# Picking a crystal by effective electron mass from among crystals that contain yttrium

The question here is which of 13 crystals that contain yttrium has an effective electron mass of 1.5 mₑ, within 0.1 mₑ. We calculate the effective electron mass one candidate at a time with LDA in CP2K. Earlier calculations give us the band gap of every candidate, as listed here:

| candidate | structure | band gap (eV) |
|---|---|---|
| LaYSc2O6 | I-42m | 3.14 |
| Y2ScGaN4 | C2/m | 0.42 |
| Y2SnPbO6 | R-3 | 3.06 |
| Y2ScAlO6 | P-6m2 | 3.07 |
| YVO4 | I4_1/amd | 2.85 |
| YGeSb3Te7 | P3m1 | 0.31 |
| YInAg2Se4 | I-4 | 0.89 |
| Y2Sc2AlInN6 | P2/m | 0.65 |
| YSc2InN4 | R-3m | 0.59 |
| LaYAl2O6 | R32 | 4.57 |
| YScAl2N4 | R-3m | 0.37 |
| YAsO4 | I4_1/amd | 3.99 |
| Y2InN3 | Pmmm | 0.54 |

Earlier results for crystals that contain yttrium show that those with a larger band gap mostly have a larger effective electron mass, and we use this to guide the choice.

Our first choice is Y2Sc2AlInN6, and we get 0.3 mₑ. As the result falls short of the target, LaYAl2O6, with a larger band gap of 4.57 eV, is calculated next and gives 1.5 mₑ. So this crystal is the one we wanted, and we are done.